**Target density of TaVO5 (P2_1/m) and the biaxial strain in the (001) plane that yields it**

This section determines the biaxial strain in the (001) plane that gives TaVO5 (P2_1/m) a density of 5.706 g/cm³, within 0.010 g/cm³, from PBE calculations in CP2K. The available settings are limited to -1.2, 0, +1.2 and +2.4 %.

We start at 0 % and obtain 5.632 g/cm³.

The current value is too low. Since stretching a crystal usually lowers its density, the next run uses −1.2 % and gives 5.710 g/cm³.

This value is within the tolerance, which ends the search.